# Screening crystals that contain mercury by band gap

The target is a band gap of 3.995 eV, with a tolerance of 0.050 eV. We compute candidates from 11 crystals that contain mercury one after the other, using r2SCAN in VASP. We start from the mean atomic mass, which is known for all candidates:

| candidate | structure | mean atomic mass (u) |
|---|---|---|
| NiHg | P4/mmm | 129.6 |
| GaCuHg2S4 | Aem2 | 82.8 |
| Mg4Hg2Te4SeS | C2 | 93.3 |
| Zn2Cd3HgS6 | Cm | 71.7 |
| Cu2HgSiSe2S2 | Fmm2 | 72.2 |
| Hg3P2 | Ia-3 | 132.7 |
| Mg6CdHgF16 | C2/m | 31.8 |
| HgPbS2 | R3m | 118.0 |
| Ti3Hg | Cu3Au type | 86.0 |
| Zn4Hg2SeS5 | P3m1 | 75.2 |
| ZnHg2Se3 | I-4m2 | 117.2 |

Among crystals that contain mercury, a higher mean atomic mass has mostly gone together with a smaller band gap in earlier results, and the search makes use of this.

We begin with Zn4Hg2SeS5 and find 0.373 eV. To raise the result, we pick Zn2Cd3HgS6, whose mean atomic mass is lower at 71.7 u. The calculation gives 1.353 eV. Since the result is too low, we go to a lower mean atomic mass: Mg6CdHgF16, at 31.8 u, gives 3.985 eV. The value meets the target of 3.995 eV within the tolerance, so this crystal is the one we want.